Finding the pressure that gives YTlAu2 (Heusler) a wanted mean nearest-neighbour distance

For YTlAu2 (Heusler), we look for the pressure that brings the mean nearest-neighbour distance to 2.996 Å, within 0.001 Å. Each setting is calculated with PBEsol, using VASP 6.6.1. Possible runs are restricted to the settings 0, 0.5, 1 and 1.5 GPa.

We start at 1 GPa and obtain 3.002 Å. The value so far is too high. Since pressure usually brings the atoms closer together, the next setting should lie on the side that corrects this, so the next run uses 1.5 GPa. It gives 2.997 Å. With this, the target 2.996 Å is met within the tolerance. The search is complete.